Goal: a mean nearest-neighbour distance of 3.1624 Å ± 0.0010 Å for YHg (CsCl type), by varying the biaxial strain in the (001) plane. Calculations: vdW-DF-cx, SIESTA 5.4.2. The available settings are -2, -1, 0, +1 and +2 %, and no others.

Start at 0 %, which gives 3.1561 Å. Because stretching a crystal usually moves its atoms apart, a value that is too low calls for +2 %. Result: 3.1684 Å. A straight line through the last two runs reaches the target near +1.0 %. The nearest available setting, +1 %, gives 3.1624 Å. This is within the tolerance of the target, so the search ends.